This section finds the biaxial strain in the (0001) plane that gives Y2O3 (R-3c) a minimum direct gap of 4.166 eV. The tolerance is 0.030 eV. PBEsol calculations in FLEUR are used. The geometries used here come from a prior PBE relaxation. Calculations can be done at -1.5, -0.75, 0, +0.75 and +1.5 % only.

First run: +0.75 %, giving 4.328 eV. The value is too high, and the direction is not yet known. A run at +1.5 % gives 4.173 eV. That is close enough to 4.166 eV. No further runs are needed.